**Screening of crystals of space group Cmmm for density**

Which of 9 crystals of space group Cmmm has a density of 6.4 g/cm³, within 0.3 g/cm³? To answer this, the density is calculated for one candidate at a time with PBEsol in VASP 6.6.1.

The table below gives the mean atomic mass of each candidate, which is available in advance.

```
candidate,mean atomic mass (u)
NbW,138.4
LaAl2Cu3,63.9
BeCd2O3,47.0
SnPb3Se4,132.0
VW,117.4
Be3WN4,33.4
AlIn,70.9
TaW,182.4
TiAl,37.4
```

Earlier results for crystals of space group Cmmm show that those with a higher mean atomic mass mostly have a higher density, and this guides the choice.

As a starting point, SnPb3Se4 is calculated, giving a density of 7.9 g/cm³. A lower mean atomic mass is needed after this high result, and VW, at 117.4 u, is calculated next, giving 13.6 g/cm³. For VW, the result departs from the target instead of approaching it, so the mean atomic mass alone does not decide the outcome. The search goes on. Since the result exceeds the target, the next candidate is TiAl, with a lower mean atomic mass of 37.4 u. Its result is 4.0 g/cm³. A straight line through the last two results places the target at a mean atomic mass of about 57.4 u. Of the remaining candidates, LaAl2Cu3 comes closest (63.9 u), and it gives 6.4 g/cm³. This crystal is therefore the one sought, and the search ends.